### Search over share of Ag replaced by Mg for a target maximum gap near the Fermi level in AgCl (rock salt)

This section determines the share of Ag replaced by Mg required for AgCl (rock salt) to reach a maximum gap near the Fermi level of 1.16 eV within 0.01 eV. All runs were performed in VASP 6.6.1 at the r2SCAN level. Of all conceivable settings, runs are possible only at 0, 6.25, 12.5 and 25 %.

The search was started at 6.25 %, where a value of 1.41 eV was obtained.
A value above the target was obtained, and one run alone gives no direction, so 12.5 % was tried next, with the result 1.35 eV.
A straight line through the last two runs reaches the target at about 32.3 %. The nearest available setting, 25 %, gave 1.17 eV.
This is within the tolerance of the target, and the search was ended after three runs.